## A wanted Fermi velocity within a set of crystals of space group R-3m

We have 11 crystals of space group R-3m and want one with a Fermi velocity of 5.630 ×10⁵ m/s, give or take 0.200 ×10⁵ m/s. The Fermi velocity is calculated with PW91, using GPAW, for one crystal at a time. Keep in mind that the structures were not relaxed with the same method: the relaxation was done with PBE. The table below lists the mean atomic mass of each candidate, which is already known.

| candidate | mean atomic mass (u) |
|---|---|
| MgSnN2 | 43 |
| SiSn | 73 |
| NbMoN2 | 54 |
| Cd2AsCl | 84 |
| LiNiO2 | 24 |
| Cd2SbCl | 96 |
| Cd2PCl | 73 |
| ReMo | 141 |
| Cd2BiCl | 117 |
| ZrNbN2 | 53 |
| MnMo | 75 |

We can use what is known about crystals of space group R-3m. In earlier results, those with a higher mean atomic mass mostly had a higher Fermi velocity, and we choose the next candidate accordingly. The first candidate is MgSnN2, and its Fermi velocity comes out as 2.463 ×10⁵ m/s. We fell short, so next comes Cd2AsCl, whose mean atomic mass of 84 u is higher. Its result is 5.604 ×10⁵ m/s. So this crystal fits the target within the tolerance, and we stop here.